### Finding a crystal of the desired electron affinity among films that contain sodium

Calculations with HSEsol in VASP were made one candidate at a time to find which of 11 films that contain sodium had an electron affinity of 1.5 eV, with a tolerance of 0.1 eV. All structures used here had first been relaxed with PBE. Previous calculations supplied the band gap of all candidates, which are set out in the following table.

| candidate | crystal structure | film | band gap (eV) |
|---|---|---|---|
| Na2MgZnSb2(100) | – | 9 Å, Mg at the surface | 0.9 |
| NaCuO2(010) | C2/m | 8.3 Å | 1.4 |
| NaLaO2(110) | I4_1/amd | 8.5 Å | 2.9 |
| Na2ZnHgSb2(100) | – | 9 Å, Hg at the surface | 0.2 |
| NaAgO(110) | half-Heusler | 8.1 Å | 1.1 |
| NaAuTe(11-20) | P6_3/mmc | 4.7 Å | 1.2 |
| NaYbS2(11-20) | R-3m | 5.9 Å | 2.7 |
| NaCrSe2(11-20) | R-3m | 7.6 Å | 1.0 |
| Na4MgTe2Cl2(100) | I4/mmm | 8.8 Å | 1.9 |
| Na2ZnSnSb2(100) | – | 9 Å, Sn at the surface | 0.8 |
| CsNaF2(11-20) | R-3m | 3.8 Å | 6.3 |

The selection was guided by earlier results for films that contain sodium, in which the electron affinity was mostly smaller where the band gap was larger.

Starting with NaAuTe(11-20), the calculation gave 2.9 eV. Too high a value led to NaYbS2(11-20), whose band gap of 2.7 eV was larger. The calculation gave 2.5 eV. This was too high, so a crystal with a larger band gap was taken next: NaLaO2(110), whose band gap was 2.9 eV. It gave 1.5 eV. This crystal was therefore the one sought, and the search ended after three runs.